# Finding the biaxial strain in the (001) plane that gives BaSrZrSnO6 (F-43m) a desired band gap

This section seeks the biaxial strain in the (001) plane at which BaSrZrSnO6 (F-43m) attains a band gap of 4.624 eV, to within 0.010 eV, using LDA as implemented in VASP. Calculations are available only at -2, -1, 0, +1 and +2 %, so the answer can be given only in terms of these settings.

At 0 %, the initial run produces 4.473 eV. This value is below the target, and to find out which way to proceed a second run is made at +2 %, which gives 4.142 eV. A linear estimate based on the last two runs puts the target near -0.9 %. Since the closest setting available is -1 %, the run is made there, with a result of 4.618 eV. This lies within the tolerance of the target, and the search therefore ends here.